### Finding the biaxial strain in the (0001) plane at which Ag3AsSe3 (R3c) reaches a given strain normal to the plane

At what biaxial strain in the (0001) plane does the strain normal to the plane of Ag3AsSe3 (R3c) reach 1.64 %, within 0.30 %? To be settled by r2SCAN calculations in VASP. Only -1.5, -0.75, +0.75 and +1.5 % can be run, and nothing else is available.

First run at −1.5 %: 2.92 %. The result is too high, and a crystal that is stretched in a plane usually gets thinner across it. Moved to −0.75 % accordingly, which gives 1.48 %. Inside the tolerance, so search finished. Total: two runs. An interpolation between the runs puts the exact value of 1.64 % at about −0.833 %.